**Finding a crystal with a chosen band gap among films that contain scandium**

There are 9 films that contain scandium to choose from. We want one whose band gap is 0.432 eV, within 0.090 eV, and we calculate one candidate at a time with PBE in Quantum ESPRESSO 7.5.

For every candidate, the mean nearest-neighbour distance is already known from earlier calculations. Here they are.

```
candidate        crystal structure                     film  mean nearest-neighbour distance (Å)
ScHf4N5(001)                  I4/m                    4.5 Å                               2.2066
Sc3Al2N5(010)                 Immm                    4.4 Å                               2.0854
ScAl3N4(010)                    Cm                    6.5 Å                               1.8626
ScV2BrN2(11-20)              P-6m2                    9.4 Å                               2.0705
LuScP2(110)                 P4/mmm                   10.9 Å                               2.6643
ScAl3Pd2(111)                    –  14 Å, Sc at the surface                               2.5808
YSc2AlN4(11-20)                R3m                    4.8 Å                               2.0083
Sc2Se3(010)                   Pnma                    3.8 Å                               2.5935
ScIn2S3(001)                     –   8 Å, In at the surface                               2.6456
```

In earlier results for films that contain scandium, crystals with a larger mean nearest-neighbour distance mostly show a smaller band gap. The choice of candidate follows this trend.

1. Our first calculation is for ScV2BrN2(11-20). The band gap is 0.000 eV.
2. Too low. To bring the value up, we move to a smaller mean nearest-neighbour distance. The next candidate is ScAl3N4(010) with 1.8626 Å, and it gives 2.492 eV.
3. Drawing a straight line through the last two results, we expect the target near a mean nearest-neighbour distance of 2.0345 Å. The closest remaining candidate is YSc2AlN4(11-20) at 2.0083 Å, and it gives 1.153 eV.

In all, three runs were made, and none produced the crystal we were after. The rule that steered the search, read together with these results, places the wanted mean nearest-neighbour distance between 2.0083 Å and 2.0705 Å. No untried candidate has a value there. The closest was ScV2BrN2(11-20), at 0.000 eV.